Which pressure gives H3C4S2NO (P-1) the minimum direct gap we want?

Using LDA in CP2K, I look for the pressure at which the minimum direct gap of H3C4S2NO (P-1) equals 0.772 eV, within 0.030 eV. All calculations start from structures relaxed with another method, HSE06+D3. Keep in mind that the calculations cover just 0, 2, 4 and 6 GPa. Values in between were not computed.

The first calculation is at 0 GPa. It gives 1.216 eV. Too high on the first run, at a setting that cannot be pushed further: so the remaining candidates all lie on one side. The next run uses 2 GPa and gives 0.974 eV.

According to a linear estimate from the last two runs, about 3.7 GPa should hit the target. The nearest available choice is 4 GPa. It yields 0.777 eV. This is within the tolerance of the target, so I stop here after three runs.